Which share of Sc replaced by Al gives YSc2N3 (Pmmm) a maximum zone-centre vibration frequency of 732.0 cm⁻¹, to within 6.0 cm⁻¹? Runs with PBE in VASP settle the question. You can run the calculation only at 0, 25, 50, 75 and 100 %.

The search begins at 25 %, which gives 658.0 cm⁻¹. The value is below the target. A single run gives no direction, so you try 75 % next and get 695.6 cm⁻¹. The result approaches the target without reaching it, so 100 % comes next and gives 733.0 cm⁻¹. This lies within the tolerance, so the search stops. The interpolated setting for exactly 732.0 cm⁻¹ is about 99.3 %.

Here are all the runs so far, listed in the order in which they were done.

```
share replaced (%)  max. vibration at Γ (cm⁻¹)
25                                       658.0
75                                       695.6
100                                      733.0
```